# Target density of TiV4Si3 (I4/mcm) and the biaxial strain in the (001) plane that yields it

Using CP2K 2026.2 with LDA, we locate the biaxial strain in the (001) plane at which TiV4Si3 (I4/mcm) reaches a density of 5.394 g/cm³ to within 0.020 g/cm³. The available settings are limited to -2.4, -1.2, 0, +1.2 and +2.4 %.

The search begins at 0 %, which gives 5.488 g/cm³. So far the result is too high. From physics, stretching a crystal usually lowers its density. This points to +2.4 %, and the run gives 5.303 g/cm³.

A linear estimate from the last two runs places the target near +1.2 %. We run the closest available setting, +1.2 %, and obtain 5.396 g/cm³. This satisfies the tolerance, and the search concludes.

We summarize all of these runs in the table below, listed in the order in which they ran.

| strain (%) | density (g/cm³) |
|---|---|
| 0 | 5.488 |
| 2.4 | 5.303 |
| 1.2 | 5.396 |